# Identifying a crystal with a specified volume per atom among crystals that contain lead

Among 13 crystals that contain lead, one with a volume per atom of 32.580 Å³ within 0.700 Å³ is sought. Each candidate is calculated separately using rev-vdW-DF2 in Quantum ESPRESSO 7.5.

The mean atomic mass of each candidate is already known and is listed below.

| candidate | structure | mean atomic mass (u) |
|---|---|---|
| SrPbH4 | P4/nmm | 50 |
| ZnPbS2 | P4mm | 84 |
| Ge2Sn3Pb3C4 | P3m1 | 98 |
| ZnPbSe2 | P-6m2 | 108 |
| PbIBr | R3m | 138 |
| PbSnS2 | R3m | 98 |
| PbTiO3 | P4mm | 61 |
| HgPbS2 | Amm2 | 118 |
| SnPbTe2 | Amm2 | 145 |
| GePb3Se4 | I4/mmm | 126 |
| CdPb2Br6 | P3m1 | 112 |
| ZnPbBiBr | P-6m2 | 140 |
| Pb8Te2Se3S3 | Pm | 140 |

Earlier results for crystals that contain lead show that those with a higher mean atomic mass mostly have a larger volume per atom. This was used to guide the choice.

The search begins with PbSnS2, which gives 31.605 Å³.

The value is below the target, and ZnPbSe2, with a higher mean atomic mass of 108 u, is tried next. It gives 31.226 Å³.

Contrary to the rule of thumb, ZnPbSe2 gives a value further from the target, so mean atomic mass is not the only factor. Since the value is too low, the next candidate should have a higher mean atomic mass. CdPb2Br6 (112 u) is chosen and gives 33.066 Å³.

The result matches the target of 32.580 Å³, so this is the crystal sought. The search took three runs.